Question: which of 11 crystals that contain calcium has a minimum direct gap of 2.452 eV, within 0.090 eV? We calculate the minimum direct gap one candidate at a time, using PBEsol in Quantum ESPRESSO 7.5. Earlier calculations give the volume per atom of each candidate. The table below lists them.

```
candidate           volume per atom (Å³)
BaCa2As2 (Cmc2_1)                  30.15
CaMg2BiAs (P3m1)                   26.09
Ca2AsCl (P3m1)                     29.03
CaHgF4 (Cmmm)                      16.23
NaCaP (P-62m)                      22.18
CaZnTe2 (R-3m)                     26.90
Ca2ZnF6 (Immm)                     12.25
Ca2HN (R-3m)                       15.56
Ca2ZrPbO6 (P4/mmm)                 14.18
Ca3NF3 (Pm-3m)                     15.36
CaTaSbO6 (F-43m)                   13.35
```

The choice is guided by earlier results for crystals that contain calcium. They show that a larger volume per atom mostly comes with a smaller minimum direct gap.

First up is BaCa2As2, with a minimum direct gap of 0.864 eV. The result is below the target. The next candidate should have a smaller volume per atom. We take NaCaP, whose volume per atom is 22.18 Å³, and get 1.279 eV. Since the value is too low, we look for a smaller volume per atom. CaHgF4 has 16.23 Å³. It gives 2.472 eV. This crystal meets the target of 2.452 eV within the tolerance. We stop here, after three runs.